At which pressure does the lattice parameter c of AuCl3 (P2_1/c) reach 6.202 Å, to within 0.020 Å? We answer this with rev-vdW-DF2 calculations in Quantum ESPRESSO 7.5. Keep in mind that runs can be done only at 0, 0.5, 1, 1.5 and 2 GPa.

Our first run is at 1.5 GPa. It yields 6.128 Å. So far the result is too low, and pressure usually shortens the lattice parameters. That points to 0.5 GPa as the next setting. It gives 6.370 Å. From the last two runs, a linear estimate places the target at about 1.19 GPa. At 1 GPa, the nearest available setting, we obtain 6.204 Å. That is close enough to the target of 6.202 Å, and the search stops.